Task: among 15 crystals that contain titanium, find one with a band gap of 4.239 eV to within 0.060 eV. Candidates are calculated one after another with PBE+U in Quantum ESPRESSO. For a start, here is the mean nearest-neighbour distance of each candidate from earlier calculations.

```
candidate,mean nearest-neighbour distance (Å)
KLaTi2O6 (Fm-3m),2.1322
HfTiPb2O6 (R3m),2.0854
BaSrTiO4 (I4mm),2.1805
TiO2 (P6_222),1.8258
TiSiO4 (F-43m),1.6627
SrTiO3 (I4/mcm),2.1170
ZrTiPb2O6 (Pmm2),2.0462
NaTi2BiO6 (R3),1.9986
HfTiPb2O6 (Imm2),2.0647
Sr2ZrTiO6 (I4/m),2.1252
BaTi2PbO6 (I4mm),2.0347
Li4Ti2SiGeO10 (P-4m2),1.7937
HfTiSiGeO8 (I-4m2),1.7612
CaTiO3 (cubic perovskite),2.1041
Li2TiGeO5 (P4/nmm),1.8281
```

The choice is guided by earlier results for crystals that contain titanium, where a larger mean nearest-neighbour distance mostly came with a smaller band gap.

Starting with Li4Ti2SiGeO10: 3.692 eV.

That falls short. Trying a smaller mean nearest-neighbour distance with TiSiO4 (1.6627 Å) gives 4.213 eV.

That matches 4.239 eV within the tolerance, so this is our crystal.